Looking among 11 crystals of space group P-42m for a density of 4.8 g/cm³ within 0.1 g/cm³. Density is calculated for one candidate at a time, with r2SCAN in the unnamed plane-wave code.

Mean atomic mass is known for all candidates and listed here:

<table>
<tr><th>candidate</th><th>mean atomic mass (u)</th></tr>
<tr><td>Al2InBN4</td><td>29.5</td></tr>
<tr><td>Ta2SiGe4Pb</td><td>111.0</td></tr>
<tr><td>TaSiGe4Pb2</td><td>114.2</td></tr>
<tr><td>YAl2InN4</td><td>39.2</td></tr>
<tr><td>InAuO</td><td>109.3</td></tr>
<tr><td>InAgO</td><td>79.6</td></tr>
<tr><td>AlGa2InAs4</td><td>72.6</td></tr>
<tr><td>InCuO</td><td>64.8</td></tr>
<tr><td>Al2HgTe4</td><td>109.3</td></tr>
<tr><td>ZrCoAs</td><td>75.0</td></tr>
<tr><td>Cu2ZnSnS4</td><td>54.9</td></tr>
</table>

The choice is guided by earlier results for crystals of space group P-42m: where the mean atomic mass is higher, the density is mostly higher.

Start with InAgO. Its density is 6.6 g/cm³.

The result is too high, so YAl2InN4 follows, its mean atomic mass lower at 39.2 u. Result 4.9 g/cm³.

This is the crystal sought, found after two runs.